Among 15 crystals that contain germanium, the one with a minimum direct gap of 5.6 eV, within 0.2 eV, is sought. The minimum direct gap is calculated for one candidate at a time with PBEsol0 in VASP. All calculations were performed on structures previously relaxed with PBEsol. The following table gives the known mean atomic mass of each candidate.

| candidate | structure | mean atomic mass (u) |
|---|---|---|
| Ge3N4 | P31c | 39.13 |
| Si3GeAs4SeO | P1 | 55.15 |
| Ge3As4 | P31c | 73.94 |
| GeSnO4 | Cmmm | 42.56 |
| Si2GeN4 | P2_1/m | 26.40 |
| TiGeO4 | P-3m1 | 30.75 |
| Si3GeP4SeO | P1 | 37.58 |
| SiGeSn2 | R3m | 84.53 |
| Cs2GeI3Cl3 | R3m | 91.72 |
| HfGeO4 | Cmmm | 52.52 |
| Si3GeSeN4O | P1 | 30.79 |
| TiGe2SnO6 | P4/mmm | 40.78 |
| ZrGeO4 | Cmmm | 37.98 |
| TiGeO4 | Cmmm | 30.75 |
| Cs2GeSnI6 | P4/mmm | 121.86 |

Candidates were chosen with reference to earlier results for crystals that contain germanium, which show that a higher mean atomic mass mostly goes with a smaller minimum direct gap.

1. A first calculation is performed for HfGeO4 and yields a minimum direct gap of 4.0 eV.
2. This result is too low, so a crystal with a lower mean atomic mass is taken next: Si2GeN4, with a mean atomic mass of 26.40 u. It gives 6.0 eV.
3. A straight line through the last two results places the target at a mean atomic mass of about 31.62 u. Of the remaining candidates, Si3GeSeN4O (30.79 u) comes closest and gives 5.6 eV.

This crystal is thus the one sought, and no further candidates were calculated. In total, three runs were made.